Finding a crystal with a chosen effective electron mass among crystals of three elements

Among 10 crystals of three elements, we are looking for one whose effective electron mass is 0.565 mₑ, to within 0.020 mₑ. Each candidate is calculated in turn with LAK in VASP 6.6.1. The atomic positions and cell shapes were relaxed in advance, using r2SCAN. From earlier calculations, we already know the band gap of each candidate. The table below lists these values.

```
candidate	structure	band gap (eV)
Zn2SnO4	Pbam	2.238
Si5GeP8	Cc	1.074
MnGeO3	R-3	2.312
Zn4HgTe5	I-4	1.445
ScTaO4	I4_1md	3.882
TaAgO3	R-3c	2.481
In4BP5	Cm	0.844
Y7ScO12	Pm	3.462
Zr3HfO8	C222	4.687
CaZn5O6	P3m1	1.405
```

Earlier results show that, for crystals of three elements, the effective electron mass is mostly larger where the band gap is larger. This is the rule we use to pick candidates.

The search opens with Y7ScO12, whose calculated effective electron mass is 0.814 mₑ. The value lies above the target, so we turn to Zn2SnO4, whose band gap of 2.238 eV is smaller. It comes out at 0.227 mₑ. Joining the last two results with a straight line points to a band gap of about 2.943 eV. Among the remaining crystals, TaAgO3 is closest with 2.481 eV. It yields 0.499 mₑ. So the search ends without a match. Going by the results so far and the rule that guided the search, the crystal we want should have a band gap between 2.481 eV and 3.462 eV, but none of the untried candidates falls in that range. The closest result was that of TaAgO3, at 0.499 mₑ.